The question was which of 12 films that contain titanium has a density of states near the Fermi level of 1.21 states/eV per atom, within 0.02 states/eV per atom. We calculated the density of states near the Fermi level for one candidate at a time with PBEsol in VASP. Earlier calculations had given the mean nearest-neighbour distance for every candidate, as shown in the following table.

| candidate | crystal structure | film | mean nearest-neighbour distance (Å) |
|---|---|---|---|
| ZrHf3Ti2N6(100) | C2/m | 14.1 Å | 2.139 |
| TiNbAl6(010) | C2/m | 3.8 Å | 2.651 |
| TiNiSi2(100) | Pmmn | 5.8 Å | 2.332 |
| TiNi(010) | P2_1/m | 11.9 Å | 2.450 |
| TiAl(101) | P4/mmm | 11.5 Å | 2.750 |
| Zr5Ti2Be3B5(11-20) | – | 8 Å, Ti at the surface | 2.111 |
| TiCoO3(0001) | R-3 | 13.8 Å | 1.887 |
| TiAl5AgW2(010) | Fmm2 | 6.7 Å | 2.644 |
| TiAl4Ni(010) | Amm2 | 5.9 Å | 2.550 |
| TiPd3(111) | Cu3Au type | 6.7 Å | 2.663 |
| TiAl3Cu(11-20) | P3m1 | 8.3 Å | 2.556 |
| Ti3WC4(11-20) | R-3m | 6.1 Å | 2.027 |

Among films that contain titanium, a larger mean nearest-neighbour distance had mostly gone with a higher density of states near the Fermi level in earlier results, and we chose candidates accordingly.

For TiPd3(111), the first candidate, the result was 0.48 states/eV per atom. Too low. The next candidate, TiAl(101), had a larger mean nearest-neighbour distance of 2.750 Å and came out at 1.21 states/eV per atom. It was within the tolerance, so this crystal was the one sought and the search stopped.